The question is at which biaxial strain in the (001) plane the volume per atom of Al4As3P (Pmm2) reaches 21.23 Å³, within 0.02 Å³. We answer it with GFN1-xTB calculations in tblite 0.8.0. Only -2.4, -1.6, -0.8 and 0 % are possible settings for a run here.

The first run, at −0.8 %, gives 21.40 Å³.
We are too high at the moment. We know that stretching a crystal usually gives it more volume. That points to −2.4 %, which gives 21.08 Å³.
A straight line through the last two runs reaches the target at about −1.65 %. The nearest available setting is −1.6 %, and it gives 21.24 Å³.
That is within the tolerance, so the search stops here.

The table below lists every run described above, in the order they were made.

| strain (%) | volume per atom (Å³) |
|---|---|
| −0.8 | 21.40 |
| −2.4 | 21.08 |
| −1.6 | 21.24 |